## Target volume per atom for GaCo (CsCl type): search over biaxial strain in the (111) plane

This search targets a volume per atom of 11.537 Å³, within 0.020 Å³, for GaCo (CsCl type), varying the biaxial strain in the (111) plane. All runs use HSE06 in the unnamed code. Calculations are available only at the following settings: -1.5, -0.75, 0, +0.75 and +1.5 %.

The search starts at 0 %, with a result of 11.442 Å³. It is known that stretching a crystal usually gives it more volume. As the value was too low, the search moved to +0.75 %, and the result was 11.550 Å³. The result agrees with the target of 11.537 Å³ within the tolerance, so no further runs were made. By interpolation between the runs, the value 11.537 Å³ corresponds to about +0.660 %.